The mean nearest-neighbour distance of InAs (zinc blende) is to be brought to 2.6572 Å, with a tolerance of 0.0020 Å, by varying the thickness of a film with (110) faces. All values are obtained from MACE-MPA-0 calculations in MACE 0.3.16. It is assumed that runs are possible at 4.3, 8.6, 12.9 and 17.2 Å and at no other settings.

The search is begun at 8.6 Å, where 2.6513 Å is found. This is too low, and from a single run the direction of the next step cannot be known. A second run is therefore made at 12.9 Å, giving 2.6573 Å. The target of 2.6572 Å is thus met within the tolerance, and the search is complete after two runs.